Locating the biaxial strain in the (0001) plane that yields the required mean nearest-neighbour distance in WMoSe2S2 (P-6m2)

This entry records a search for the biaxial strain in the (0001) plane that brings the mean nearest-neighbour distance of WMoSe2S2 (P-6m2) to 2.4686 Å, with a tolerance of 0.0020 Å. Each run uses PBE+D3(BJ) in GPAW 26.7.0. Calculations are available only at -3, -1.5, 0, +1.5 and +3 %.

The initial calculation, at +1.5 %, returns 2.4786 Å.

At this stage the result is too high. It is known that stretching a crystal usually moves its atoms apart, so the search moved to 0 %, which gave 2.4686 Å. The result is within the tolerance, and no further runs are needed.